# Searching crystals that contain tellurium for a wanted elastic constant C11

Here the search runs over crystals, not settings: 17 crystals that contain tellurium, each calculated in turn with PET-OMat-S in UPET 0.3.1, until one has an elastic constant C11 of 414 GPa within 6 GPa.

Earlier calculations give the volume per atom of each candidate:

| candidate | structure | volume per atom (Å³) |
|---|---|---|
| Na3SbTe4 | Pm-3m | 31.448 |
| Mn3RuTe8 | R-3 | 21.677 |
| Zn2CdTeS2 | P3m1 | 25.063 |
| NaCuHgTe2 | P-4m2 | 29.470 |
| Cd7Te5Se2 | R3m | 34.454 |
| Pb5TeS4 | R-3m | 28.615 |
| Mn2TeS | R3m | 26.366 |
| Zn2Hg6Te6SeS | R3m | 32.862 |
| CrAgTe2 | P-3m1 | 24.060 |
| CuHgTeS | R3m | 25.548 |
| NaLiAg2Te2 | P-3m1 | 24.606 |
| Li2CdGeTe4 | I-42m | 31.926 |
| MgHg4Te2Se3 | R3m | 32.473 |
| Hg5TeS4 | I-4m2 | 28.834 |
| WTeO2 | P4/mmm | 20.984 |
| CuSbTe2 | R3m | 32.284 |
| FeBiTe3 | cubic perovskite | 26.819 |

Earlier results for crystals that contain tellurium show that those with a larger volume per atom mostly have a lower elastic constant C11. We use this to guide the choice.

Starting with MgHg4Te2Se3, we get an elastic constant C11 of 62 GPa. The result is below the target, so we move to a smaller volume per atom. The crystal Mn3RuTe8, at 21.677 Å³, gives 200 GPa. Since the value is too low, the next candidate has a smaller volume per atom: WTeO2 with 20.984 Å³, giving 414 GPa. That matches 414 GPa closely enough, and we have found our crystal.